## Crystals of space group C2/m with a chosen refractive index at 589 nm with excitons

The aim is to find, among 13 crystals of space group C2/m, a crystal whose refractive index at 589 nm with excitons is 2.193, to within 0.020. Candidates are calculated one after the other using HSE06+BSE in VASP. The structures used here come from an earlier relaxation with HSE06.

Each candidate's mean atomic mass is already available, as listed here.

<table>
<tr><th>candidate</th><th>mean atomic mass (u)</th></tr>
<tr><td>Nb2O5</td><td>38.0</td></tr>
<tr><td>Y2ScAlO6</td><td>34.6</td></tr>
<tr><td>Sc2InCu3O6</td><td>40.9</td></tr>
<tr><td>Ba2YTaO6</td><td>64.1</td></tr>
<tr><td>Ba2TaBiO6</td><td>76.1</td></tr>
<tr><td>Ta2O5</td><td>63.1</td></tr>
<tr><td>ScAlGa2O6</td><td>30.7</td></tr>
<tr><td>ScAlIn2O6</td><td>39.8</td></tr>
<tr><td>NbAlO4</td><td>30.6</td></tr>
<tr><td>SiO2</td><td>20.0</td></tr>
<tr><td>Lu2ScAlO6</td><td>51.8</td></tr>
<tr><td>La2ScAlO6</td><td>44.6</td></tr>
<tr><td>Sc2Ge2O7</td><td>31.6</td></tr>
</table>

Earlier results for crystals of space group C2/m show that those with a higher mean atomic mass mostly have a higher refractive index at 589 nm with excitons, which helps guide the choice.

The search starts with Sc2InCu3O6, which gives 2.416. Too high. Moving to a lower mean atomic mass, the next choice is SiO2 (20.0 u), which yields 1.753. A straight line through the last two results puts the target at a mean atomic mass of about 33.9 u. Of the candidates left, Y2ScAlO6 comes nearest, at 34.6 u, and gives 2.083. From a straight line through the last two points, the target corresponds to a mean atomic mass of roughly 39.5 u. Among the remaining crystals, ScAlIn2O6 with 39.8 u comes closest. It gives 2.192. That matches 2.193 within the tolerance, so this crystal is the one sought, found after four runs.